For FeNi3Pt (I4mm), the biaxial strain in the (001) plane is varied until the volume per atom comes to 12.328 Å³ within 0.020 Å³. Method: PBE, program: VASP. The available settings are limited to -2, -1, 0, +1 and +2 %.

At 0 %, 12.182 Å³ is obtained. Because stretching a crystal usually gives it more volume, and the value obtained so far is too low, the search was moved to +1 %. This run gave 12.263 Å³.

The last two runs, joined by a straight line, put the target near +1.8 %. At +2 %, the nearest available setting, 12.330 Å³ is obtained. The result lies within the tolerance of the target, so the search was ended after three runs.